# Finding a crystal with the wanted minimum direct gap among crystals of four elements

Among 16 crystals of four elements, I wanted one with a minimum direct gap of 0.66 eV, to within 0.10 eV. The minimum direct gap was calculated with revTPSS in VASP 6.6.1 for one candidate at a time. The formation energy of each candidate is already known from earlier calculations, and I list it in the table below.

| candidate | structure | formation energy (eV/atom) |
|---|---|---|
| Li2TaVO6 | R-3 | -2.3928 |
| Al3GaB2As6 | P31m | -0.1365 |
| Al2GaBN4 | I-42m | -0.9990 |
| LaScAl2O6 | I-42m | -3.2721 |
| Li2TaAsO6 | R-3 | -2.0724 |
| Li2ZrTeO6 | R3 | -2.1515 |
| BaSn2PbO6 | Amm2 | -1.8636 |
| Y2Sc3AlN6 | Cm | -1.6712 |
| CdPb4Te4Se | R3m | -0.3940 |
| Cd3TeSeS | Imm2 | -0.4697 |
| LaAl2BiO6 | I-42m | -2.7869 |
| BaHfAl2O6 | I-42m | -2.9881 |
| NbAlPb2O6 | Fm-3m | -2.1570 |
| Ba2ZrPbO6 | Fm-3m | -2.5625 |
| KLaSn2O6 | P4/mmm | -2.1780 |
| YScB2S6 | R-3 | -1.1609 |

Among crystals of four elements, a higher formation energy has mostly gone with a smaller minimum direct gap in earlier results, so I let that guide which candidate to try.

I began with KLaSn2O6 and got 1.98 eV.

That is too high, so next is a crystal with a higher formation energy: Al2GaBN4, with -0.9990 eV/atom. It gives 3.00 eV.

The result for Al2GaBN4 moved away from the target, against the rule of thumb, so formation energy is not all that counts. I continued the search. To bring the value down I chose Al3GaB2As6, with a higher formation energy (-0.1365 eV/atom). It gives 0.66 eV.

That matches the target of 0.66 eV within the tolerance, so this crystal is the one, found after three runs.